**Density of MgHgS2 (R3m) as a function of biaxial strain in the (0001) plane**

The aim is to find the biaxial strain in the (0001) plane at which the density of MgHgS2 (R3m) reaches 5.098 g/cm³, within 0.010 g/cm³. This is determined by calculations with PET-OMAD-S in UPET. Calculations are available only at the following settings: -3.6, -2.4, -1.2 and 0 %.

The search begins at 0 %, where the result is 5.031 g/cm³.

The present value is too low. As stretching a crystal usually lowers its density, the appropriate next setting is -1.2 %. The calculation at this setting gives 5.095 g/cm³.

The deviation from 5.098 g/cm³ is within the tolerance. The search is therefore complete after two runs.